We now ask which of 10 crystals of space group C2/m has a mean nearest-neighbour distance of 1.912 Å, within 0.030 Å, calculating the mean nearest-neighbour distance for one candidate at a time with PBE in CP2K. To steer the search we use the mean atomic mass, which is already known for every candidate, as shown in the table below.

| candidate | mean atomic mass (u) |
|---|---|
| HfGa4O8 | 45.03 |
| WSi2GeO8 | 36.72 |
| NaCo2AgO4 | 39.09 |
| PdTeSe | 104.33 |
| BaCa3O4 | 40.20 |
| Mo6C5 | 57.80 |
| Zr3SiO8 | 35.81 |
| TaNbN2 | 75.47 |
| LaZrFe4Si4 | 56.59 |
| IrTe2 | 149.14 |

Within crystals of space group C2/m, earlier results show that a larger mean nearest-neighbour distance is mostly found together with a higher mean atomic mass, and we let this guide the choice. Beginning with PdTeSe, we find a mean nearest-neighbour distance of 2.625 Å. As the last result is too high, we pick Zr3SiO8, whose mean atomic mass of 35.81 u is lower, and find 1.937 Å. The result lies close enough to the target of 1.912 Å, and this crystal is therefore the one sought.